## Target volume per atom for TaW2N3 (R32): search over biaxial strain in the (0001) plane

For TaW2N3 (R32), we look for the biaxial strain in the (0001) plane at which the volume per atom equals 10.56 Å³ to within 0.02 Å³. Each run uses r2SCAN in VASP 6.6.1. The setting can take the values 0, +1, +2 and +3 %, and runs at intermediate settings are not possible.

The first run, at 0 %, gives 10.43 Å³. The value so far is too low. Since stretching a crystal usually gives it more volume, the next run moves to +2 %. It gives 10.71 Å³. A straight line through the last two runs reaches the target at about +0.9 %. The nearest available setting is +1 %, which gives 10.57 Å³. This is within the tolerance, so the search stops here.